Adjusting the pressure until KAgBr2 (P-3m1) has the required band gap

The question is which pressure gives KAgBr2 (P-3m1) a band gap of 2.133 eV, to within 0.006 eV. I answered it with PBE+D3(BJ) calculations in GPAW. The crystal structures used here were relaxed with r2SCAN first. Runs are only available at 0, 1, 2 and 3 GPa.

Starting at 2 GPa: 2.221 eV.

That is too high, and one run doesn't tell which way to go, so I tried 1 GPa: 2.179 eV.

The last two runs, joined by a straight line, put the target near -0.1 GPa. The closest available, 0 GPa, gives 2.135 eV.

That is close enough, so the search stops after three runs.